The in-plane stress of AlCo (CsCl type) should come to −3.49 GPa, within 0.40 GPa. The biaxial strain in the (001) plane that achieves this is sought with PBE in VASP 6.6.1. Runs are possible only at -1.6, -0.8, +0.8 and +1.6 %.

Starting at −1.6 % yields −4.42 GPa. Because more stretching needs more tensile stress, a value that is too low calls for a move toward +0.8 %. There the result is 2.41 GPa. Between −1.6 % and +0.8 % the value crosses the target. A run at −0.8 %, which lies between, gives −2.22 GPa. With −1.6 % and −0.8 % adjacent and the target of −3.49 GPa between their results, the search can go no further. Each misses the tolerance. The closer one is −1.6 %, giving −4.42 GPa. A line through both results meets the target at about −1.26 %.